At which thickness of a film with (100) faces does the ionisation energy of TiO2 (P4_2/mnm) come to 7.78 eV, within 0.02 eV? Calculations with PBE+U, run in Quantum ESPRESSO 7.5, are used to find out. Structural relaxation was carried out separately, with PBEsol, before these values were calculated. Results can only be obtained for 4.6, 6.9, 9.2 and 11.5 Å.

A first run at 11.5 Å yields 7.59 eV.

With the first result too low at an end of the range, only one side of the settings was left to try. Setting 6.9 Å came next and yielded 7.77 eV. The result is within the tolerance, and no further runs are needed.